# Pressure as a control of the density in Sc2GaInO6 (P-6m2)

The aim is the pressure that brings the density of Sc2GaInO6 (P-6m2) to 5.22 g/cm³ within 0.01 g/cm³. The calculations use PBEsol in Quantum ESPRESSO. Calculations are available only at 0, 1.5, 3 and 6 GPa.

A first run at 0 GPa returns 5.17 g/cm³. It is known that pressure raises the density. As the result was too low, the search moved to 3 GPa and obtained 5.26 g/cm³. From the last two runs, a linear estimate puts the target at about 1.7 GPa. The closest available setting is 1.5 GPa, which gives 5.22 g/cm³. This value falls within the tolerance, and no further runs are needed.